## Which biaxial strain in the (10-10) plane brings the volume per atom of Ti4AlInO2 (P-6m2) to its target value

We have been determining, by calculation with PBE in VASP, which biaxial strain in the (10-10) plane gives Ti4AlInO2 (P-6m2) a volume per atom of 13.689 Å³ to within 0.030 Å³. The set of settings we were able to run comprises -1.6, -0.8, 0, +0.8 and +1.6 % and nothing else.

Our starting point was 0 %, where the calculation gave 13.800 Å³. Since stretching a crystal usually gives it more volume, and the value found so far was too high, the search shifted to −1.6 %, where the result was 13.561 Å³. A linear estimate from the latest two points places the target at roughly −0.74 %, and the run at the nearest setting, −0.8 %, returned 13.672 Å³. This lies within the tolerance, so the search ended here after three runs.

To close this part of the report, the table below sets out each run in the order in which it was made.

| strain (%) | volume per atom (Å³) |
|---|---|
| 0 | 13.800 |
| −1.6 | 13.561 |
| −0.8 | 13.672 |